Among 14 crystals of space group Imm2, we look for a formation energy of −1.612 eV/atom, allowing 0.060 eV/atom. Candidates are calculated one after another with PBE in ABINIT.

Earlier calculations provide the following volumes per atom for the candidates.

| candidate | volume per atom (Å³) |
|---|---|
| MgZnCdO3 | 13.64 |
| Ga2InN3 | 13.10 |
| TaCrN2 | 9.70 |
| CaAl2In2 | 24.93 |
| AlGaInAs3 | 25.52 |
| CdHg2Te3 | 36.73 |
| In2TeS2 | 31.00 |
| ZrHfTi2O8 | 11.76 |
| TiTaN2 | 10.37 |
| BeHg2Te3 | 31.44 |
| In2Te3 | 38.11 |
| In2S3 | 28.02 |
| AlGaInSb3 | 32.17 |
| AlGaInP3 | 22.64 |

For crystals of space group Imm2, earlier results suggest that the formation energy is mostly higher where the volume per atom is larger, and the search follows this trend.

The first candidate is In2TeS2, with a formation energy of −0.442 eV/atom. To bring the value down, the search moves to a smaller volume per atom and takes MgZnCdO3 (13.64 Å³), which gives −1.646 eV/atom. The search ends here, since this crystal is the one that matches −1.612 eV/atom.